For RbKMg2F6 (P4/mmm), the question was at which biaxial strain in the (001) plane its density would equal 3.791 g/cm³, to within 0.006 g/cm³. Runs with PBEsol in VASP 6.6.1 were made to answer it. Runs were possible at -2.4, -1.6, -0.8 and 0 % and at no intermediate or further settings.

The first value obtained, at 0 %, was 3.670 g/cm³. The result up to this point had been too low. As stretching a crystal usually lowers its density, −1.6 % lay on the side that should correct this, and it gave 3.750 g/cm³. A straight line through the last two runs reached the target at about −2.42 %. The nearest available setting was −2.4 %, which gave 3.790 g/cm³. This met the target within the tolerance, which concluded the search.